The aim was to find the biaxial strain in the (110) plane at which the band gap of Cd2SO (P4/mmm) reached 0.550 eV, within 0.006 eV. This was determined by calculations with r2SCAN in VASP 6.6.1. Only the settings -1, -0.5, 0, +0.5 and +1 % were open to calculation.

The search began at 0 %, where the calculation gave 0.579 eV. The result exceeded the target, but one run alone did not indicate the direction. A second run at +1 % gave 0.516 eV. A linear estimate from the last two runs gave about +0.46 %, and the calculation was therefore made at +0.5 %, the nearest setting, yielding 0.548 eV. This was within the tolerance, and the search ended.